### Reaching a target lattice parameter a in LuBi (rock salt) by varying the share of Bi replaced by Si

The task is to find the share of Bi replaced by Si that brings the lattice parameter a of LuBi (rock salt) to 6.2437 Å, within 0.0060 Å. Each run is a PET-OMat-S calculation in UPET. Only the settings 0, 6.25, 12.5 and 25 % are open to us.

We begin at 12.5 %. The result is 6.1801 Å.

This value is too low. One run does not show which way to go. So a second run is made at 0 %, and it gives 6.2442 Å. The target was 6.2437 Å. This result lies within the tolerance, so we stop after two runs.